**Screening crystals that contain aluminium for a target volume per atom**

Among 12 crystals that contain aluminium, we seek one with a volume per atom of 18.06 Å³ (within 0.50 Å³). Candidates are calculated singly, with PET-OMat-S+D3(BJ) in UPET 0.3.1, until one meets this.

As a guide, the table below shows the mean atomic mass of each candidate, known beforehand.

```
candidate    structure  mean atomic mass (u)
Al7GaAs8         P-4m2                  53.6
ScAl2GaP4           Pm                  36.6
AlGaInN3          C2/m                  42.3
AlAs              Pa-3                  51.0
AlGa2In2P5        Imm2                  55.1
Al2In4As3P3         Cm                  69.2
Al3InN4             Cm                  31.5
Sc2AlBiO6           R3                  42.2
GaAlAs2            R3m                  61.6
YSc2Al2GaN6         C2                  32.2
Y2Sc2AlGaN6         C2                  37.4
Al2AsP            P3m1                  40.0
```

Earlier results for crystals that contain aluminium show that those with a higher mean atomic mass mostly have a larger volume per atom. This guides the choice of the next candidate.

For the first candidate, Al7GaAs8, the volume per atom comes out at 22.80 Å³. The result is above the target. We therefore move to a lower mean atomic mass and take AlGaInN3 (42.3 u), which gives 10.15 Å³. Assuming a straight line through the last two results gives an estimated mean atomic mass of 49.4 u. Of the candidates still open, AlAs, with 51.0 u, is closest. It gives 20.81 Å³. At this point the search stops. To fit, a crystal would need a mean atomic mass somewhere between 42.3 u and 51.0 u, as the rule behind the search and the values obtained so far suggest. None of the untried candidates has a mean atomic mass in that interval. The nearest value was 20.81 Å³, for AlAs.